Au3Pd (Cu3Au type): reaching a set volume per atom by adjusting strain along [001] under uniaxial stress

I am looking for the strain along [001] under uniaxial stress at which the volume per atom of Au3Pd (Cu3Au type) comes to 16.463 Å³ (within 0.005 Å³), using EAM in LAMMPS. I can only run calculations at the following settings: -3, -1.5, 0, +1.5 and +3 %.

My first calculation was at 0 %. The result is 16.392 Å³. The value so far was too low. Since stretching a crystal usually gives it more volume, I moved to +1.5 %, on the side this points to, and obtained 16.422 Å³. On a linear estimate through the last two runs, the target lies at about +3.5 %. I used +3 %, the nearest available, and obtained 16.461 Å³. This result lies within the tolerance, and I ended the search at this point.